### Search over strain along [001] under uniaxial stress for a target uniaxial stress of MgZn3O4 (Cm)

At which strain along [001] under uniaxial stress does the uniaxial stress of MgZn3O4 (Cm) reach -0.528 GPa, within 0.100 GPa? This is determined by calculations with PBE in SIESTA. Calculations can be carried out at -1, -0.5, +0.5 and +1 % and at no other settings.

Run 1, at -1 %: -1.141 GPa. Because more stretching needs more tensile stress, and the value obtained so far is too low, the search was moved to -0.5 %. This run gave -0.585 GPa. The value is within the tolerance, and the search was stopped here, after two runs.